Among 10 crystals of three elements, we look for one whose cohesive energy is 4.616 eV/atom, give or take 0.080 eV/atom, using r2SCAN in VASP to calculate one candidate after another. Before these calculations, the crystal structures were relaxed with HSE06+D3. The mean atomic mass of every candidate is already known and listed below.

| candidate | mean atomic mass (u) |
|---|---|
| AuCN (R3m) | 74.33 |
| SiSeS (P2/m) | 46.37 |
| InBiS3 (R3m) | 84.00 |
| CuCN (P6mm) | 29.85 |
| PNF2 (Cmc2_1) | 20.74 |
| TeCO (R3m) | 51.87 |
| InBiSe3 (R3m) | 112.14 |
| CSO (R3m) | 20.02 |
| InBiTe3 (R3m) | 141.32 |
| AuCN (P6mm) | 74.33 |

Within crystals of three elements, earlier results link a higher mean atomic mass to a lower cohesive energy in most cases. That link steers the choice.

1. For InBiS3, the first candidate, the result is 3.260 eV/atom.
2. The value falls short, which calls for a lower mean atomic mass. Next comes PNF2, with 20.74 u, and it yields 4.372 eV/atom.
3. The value is below the target, so the next choice is CSO, with a lower mean atomic mass of 20.02 u, and it gives 4.988 eV/atom.

After three runs, the search stops here. The pattern in the data, together with the rule behind the search, places the wanted mean atomic mass somewhere between 20.02 u and 20.74 u. None of the remaining candidates lies in that interval, and the best result so far is 4.372 eV/atom, for PNF2.